The task is to pick, from 8 crystals that contain zirconium, a crystal with a mean nearest-neighbour distance of 2.0815 Å within 0.0200 Å. We calculate the mean nearest-neighbour distance with PET-OMat-S in UPET, one candidate at a time. The following table gives the known mean atomic mass for every candidate.

| candidate | structure | mean atomic mass (u) |
|---|---|---|
| ZrH2 | fluorite | 31.08 |
| Sr2ZrRuO6 | P4/mmm | 46.35 |
| ZrHfInC | P-6m2 | 99.14 |
| Zr2SO3 | Pmm2 | 43.75 |
| ZrTi3O8 | Cmmm | 30.23 |
| ZrTi | CsCl type | 69.55 |
| ZrMoP2 | Imm2 | 62.28 |
| ZrTiAs2 | P3m1 | 72.23 |

Since earlier results for crystals that contain zirconium show that a higher mean atomic mass mostly goes with a larger mean nearest-neighbour distance, this trend serves as a guide in the search. A first calculation for ZrTi3O8 yields a mean nearest-neighbour distance of 1.9790 Å. Since the result is too low, we move to ZrH2, whose mean atomic mass of 31.08 u is higher. Its result is 2.0815 Å. The result agrees with 2.0815 Å within the tolerance, so this is the crystal that was sought.